## Determination of the biaxial strain in the (001) plane at which BP (zinc blende) attains a target in-plane stress

Target: an in-plane stress of −14.26 GPa (tolerance 1.00 GPa) for BP (zinc blende), adjusted through the biaxial strain in the (001) plane. Method: r2SCAN, VASP. The computed settings are restricted to -3, -1.5, +1.5 and +3 %.

The first run, at −1.5 %, gives −6.46 GPa. It is known that more stretching needs more tensile stress. As the value so far is too high, the next run used −3 % and yielded −13.63 GPa. The result agrees with the target of −14.26 GPa within the tolerance, so no further runs were made.